We looked for the biaxial strain in the (001) plane that brings the strain normal to the plane of HfP2S6 (Fdd2) to -0.443 %, with a tolerance of 0.040 %, using PBEsol in VASP 6.6.1. The calculations could be done at -1, -0.5, +0.5 and +1 % only.

The first run, at +0.5 %, gives -0.211 %. Since a crystal that is stretched in a plane usually gets thinner across it and our value was too high, it made sense to try +1 % next. That run gave -0.422 %. That is within the tolerance, so the search stops here.